The question here is which biaxial strain in the (001) plane brings the density of In3As2P (Imm2) to 5.206 g/cm³ within 0.007 g/cm³. It is answered with PBEsol calculations in SIESTA 5.4.2. At settings other than -1.6, -0.8, 0, +0.8 and +1.6 %, no runs could be done.

The first run, at 0 %, gives 5.273 g/cm³. Up to this point the value was too high. It is known that stretching a crystal usually lowers its density, so the search moved to +0.8 % and obtained 5.238 g/cm³.

From a straight line through the last two runs, the target should be reached near +1.53 %. The run at +1.6 %, the nearest available setting, gives 5.204 g/cm³. The result lies close enough to 5.206 g/cm³ to count as a match, and the search stopped here.